Finding a crystal with a given elastic constant C44 among crystals of space group I4/mmm

Which of 15 crystals of space group I4/mmm has an elastic constant C44 of 97.90 GPa, within 3.00 GPa? We calculated the elastic constant C44 one candidate at a time with EAM in LAMMPS. Earlier calculations provide the mean nearest-neighbour distance for the candidates, as summarised in the table.

```
candidate  mean nearest-neighbour distance (Å)
Ta8Co                                    2.792
AlAg8                                    2.882
Ni2PdPt                                  2.598
FePd4Pt3                                 2.712
ZrAl3                                    2.919
Co2NiCu                                  2.513
Fe4Ni                                    2.445
Ta8Pt                                    2.845
Cu2Pb                                    2.714
TaCo2W2                                  2.635
Au5Pd3                                   2.834
Fe2CoPt                                  2.562
Fe3Pd4Pt                                 2.661
Fe3Pd2                                   2.507
Fe2PdPt                                  2.619
```

The choice is guided by earlier results for crystals of space group I4/mmm, in which a larger mean nearest-neighbour distance mostly came with a lower elastic constant C44.

For Ta8Pt, the first candidate, the elastic constant C44 is 81.64 GPa.

This is too low, so we turned to a crystal with a smaller mean nearest-neighbour distance: Ta8Co, whose mean nearest-neighbour distance is 2.792 Å, gives 85.68 GPa.

A straight line through the last two results puts the target at a mean nearest-neighbour distance of about 2.632 Å. Of the remaining candidates, TaCo2W2 (2.635 Å) comes nearest, and it gives 97.34 GPa.

The target, 97.90 GPa, is thus matched within the tolerance, and the search ends with this crystal after three runs.